For NiCu2Sn (F-43m), we need the pressure at which its Fermi velocity comes to 8.73 ×10⁵ m/s within 0.03 ×10⁵ m/s. We find it with PBEsol runs in FLEUR MaX-R8.1. Structural relaxation was done separately, with PBE. Only the settings 0, 5, 10 and 15 GPa are available for runs.

The first run, at 0 GPa, gives 8.24 ×10⁵ m/s.
Because the first run already sat at one end of the range and came out too low, the search can only move to one side. With 10 GPa, the result is 8.74 ×10⁵ m/s.
The target of 8.73 ×10⁵ m/s is thus met within the tolerance after two runs.
Between the runs, an interpolation puts exactly 8.73 ×10⁵ m/s at about 9.80 GPa.